The task is to pick, from 14 crystals that contain nitrogen, the one whose minimum direct gap is 2.2 eV within 0.2 eV. We work through the candidates one by one, using GLLB-SC in GPAW. The geometry of each crystal comes from an earlier relaxation with PBEsol, a separate method.

We already have the mean atomic mass for all the candidates, as listed here.

```
candidate     structure  mean atomic mass (u)
HfSi2GeSn2N8         Cm                  46.9
GaAlN2              R3m                  31.2
AlGaIn2N4            Cm                  47.8
Ge3Sn3N8             R3                  49.0
BN             wurtzite                  12.4
GaInN2           Pmc2_1                  53.1
Sn2CN4             Aea2                  43.6
Sr2BN2Cl           R-3m                  41.6
SiGeN2O              Cm                  28.9
Si3Ge3N8             C2                  29.6
SrHfN2             R-3m                  73.5
ScAl2GaN4         P-42m                  28.1
Al2GaInN4        P4/mmm                  36.8
GaAl3N4            C2/m                  25.8
```

When we look at earlier results for crystals that contain nitrogen, a higher mean atomic mass tends to go with a smaller minimum direct gap. That gives us a sensible way to choose. First up is Al2GaInN4, for which we obtain 3.3 eV. Too high. The next candidate should have a higher mean atomic mass, so we take Sn2CN4, at 43.6 u, and get 3.5 eV. For Sn2CN4 the value went the wrong way, which the rule of thumb did not predict. This shows the mean atomic mass is only part of the story, and the search continues. We are above the target, so we go to GaInN2, whose mean atomic mass of 53.1 u is higher. This gives 1.3 eV. From a linear estimate through the last two points, the target lay near a mean atomic mass of 49.2 u. The nearest candidate left was Ge3Sn3N8, with 49.0 u. Its result was 1.8 eV. If the mean atomic mass and the result were linked by a straight line, the target would sit at about 45.7 u. We choose HfSi2GeSn2N8, whose mean atomic mass of 46.9 u is closest, and get 2.4 eV. This is within the tolerance of the target, so this crystal is the one we were looking for.